Goal: a lattice parameter c of 6.78 Å for CdSiAsP (Cc), within 0.01 Å, by varying the share of Si replaced by Ge. All runs use HSE06 in VASP 6.6.1. Only the settings 0, 25, 50, 75 and 100 % are available for runs.

A first run at 100 % yields 6.87 Å.

The first run used an end of the available range and gave a value above the target. Only settings on one side remain, so 50 % is run next. It gives 6.78 Å. The result lies within the tolerance of the target, and the search stops after two runs.